## Finding the biaxial strain in the (001) plane that gives LaFe4P12 (Im-3) a target volume per atom

The task is to find the biaxial strain in the (001) plane at which LaFe4P12 (Im-3) has a volume per atom of 13.766 Å³, to within 0.020 Å³. The calculations use PBEsol in GPAW. Our choice is restricted to 0, +0.75, +1.5 and +2.25 %, because these are the only settings at which a run can be done.

The starting run at +1.5 % comes out at 14.078 Å³.

The value so far is too high. Since stretching a crystal usually gives it more volume, the next run uses 0 %, which gives 13.759 Å³. So the answer is 0 %, giving 13.759 Å³. It took two runs to get there.